Out of 12 crystals that contain titanium, we want the one with a formation energy of -3.476 eV/atom, within 0.100 eV/atom. Calculations use r2SCAN in the unnamed plane-wave code and treat one candidate at a time. The table below lists the volume per atom for each candidate, taken from earlier calculations.

| candidate | structure | volume per atom (Å³) |
|---|---|---|
| TiNiSi2 | P4/mmm | 12.529 |
| SrTiGa2O6 | P4/mmm | 10.767 |
| SrTiO3 | P2_1/m | 16.342 |
| Zr4Ti4Cu3Ag | I4mm | 17.803 |
| HfTiC2 | P4/mmm | 11.404 |
| Ti2CN | R3m | 12.470 |
| Zr3TiNi4Ge4 | P-43m | 16.280 |
| ZrTiPb2O6 | R3m | 13.524 |
| Ti2AlAg | P3m1 | 16.787 |
| ZrTi2VSi8 | Amm2 | 14.507 |
| HfTi3O8 | Immm | 10.937 |
| TiTa3 | Fm-3m | 17.761 |

For crystals that contain titanium, earlier results suggest a simple rule: a larger volume per atom usually means a higher formation energy. We let this rule steer the search.

1. We start with TiTa3 and obtain 0.061 eV/atom.
2. That is too high, so the next candidate has a smaller volume per atom: HfTi3O8, with 10.937 Å³. It gives -3.409 eV/atom.

This crystal matches the target of -3.476 eV/atom, and the search ends after two runs.